The question here is which of 16 crystals that contain oxygen has a density of 7.694 g/cm³, to within 0.200 g/cm³. I calculated the density of the candidates one after another with MACE-MPA-0, using MACE 0.3.16.

The mean atomic mass of each candidate is already known and is listed in the table below.

| candidate | mean atomic mass (u) |
|---|---|
| Zr2HfSiO8 (I-42m) | 43 |
| Na2CdGeO4 (Pmm2) | 37 |
| YGaO3 (Pnma) | 41 |
| Ca3CdC4O12 (P-1) | 24 |
| La3Sc2TiO9 (Cmmm) | 47 |
| SnSeO5 (Pnma) | 40 |
| Eu3CdO4 (Pm-3m) | 79 |
| MgZn2O3 (P3m1) | 34 |
| SrTi2PbO6 (Imm2) | 49 |
| TaPb2BiO6 (R-3) | 90 |
| ZnBe5O6 (P31m) | 17 |
| Ca2TaInO6 (I4/m) | 47 |
| TaInGe2O6 (Fm-3m) | 54 |
| LuGaAg2O4 (P-1) | 66 |
| MgBe3O4 (I-42m) | 14 |
| ZnCdNiO3 (Imm2) | 47 |

The choice of candidates was guided by earlier results for crystals that contain oxygen, in which a higher mean atomic mass was mostly accompanied by a higher density.

My first calculation was for YGaO3, giving 6.029 g/cm³. The value falls short of the target. I therefore chose a candidate with a higher mean atomic mass, namely TaInGe2O6 (54 u), and obtained 6.534 g/cm³. A linear estimate from the last two results places the target near a mean atomic mass of 84 u. The nearest remaining candidate is Eu3CdO4, with 79 u, which gave 8.312 g/cm³. Drawing a straight line through the two most recent points, I expect the target at a mean atomic mass of roughly 70 u. I therefore calculated LuGaAg2O4, whose mean atomic mass of 66 u is the closest left, and obtained 7.738 g/cm³. This crystal is therefore the one I was looking for.